### ZnSnO3 (R32): the biaxial strain in the (0001) plane that gives a wanted minimum direct gap

We searched for the biaxial strain in the (0001) plane that brings the minimum direct gap of ZnSnO3 (R32) to 1.16 eV within 0.01 eV, using PBEsol in VASP. The calculations are limited to -2, -1, 0, +1 and +2 %.

The first run, at 0 %, gives 1.20 eV. That is too high, and one run does not show which way to go, so a second run follows at +2 %. It gives 1.12 eV.

A linear estimate from the last two runs puts the target at about +1.0 %, so we run the closest setting, +1 %, and get 1.16 eV. The target, 1.16 eV, is met within tolerance, and the search ends.